Which share of Si replaced by C brings the lattice parameter a of Si (diamond) to 4.49 Å, within 0.06 Å? Calculations with PBE, carried out in Quantum ESPRESSO, settle this. The available runs are limited to 0, 37.5, 50, 87.5 and 100 %.

The first run, at 50 %, gives 4.38 Å.

The value falls short of the target. To learn the direction, we try 87.5 %, which gives 3.81 Å.

By a linear estimate, the target lies at about 43 %. The closest setting we can use is 37.5 %, which gives 4.66 Å.

The settings 37.5 % and 50 % are neighbours in the list of those available. The target of 4.49 Å lies between their results. Neither result falls within the tolerance. The closer of the two is 50 %, with 4.38 Å. A straight line between the two results reaches the target at about 45 %.